The following question is considered: at which pressure is a maximum zone-centre phonon frequency without LO shift of 251 cm⁻¹ obtained for NbW (CsCl type), within 1 cm⁻¹? It is answered by calculations with LDA in GPAW. The settings open to calculation are restricted to 0, 4, 8 and 16 GPa.

At 0 GPa, the first run yields 238 cm⁻¹. A value that is too low was obtained in the first run, which used the end point of the range of settings. The remaining settings all lie on one side of it, and 8 GPa is taken next. It gives 250 cm⁻¹. Since this falls within the tolerance, the search is complete, two runs having been made.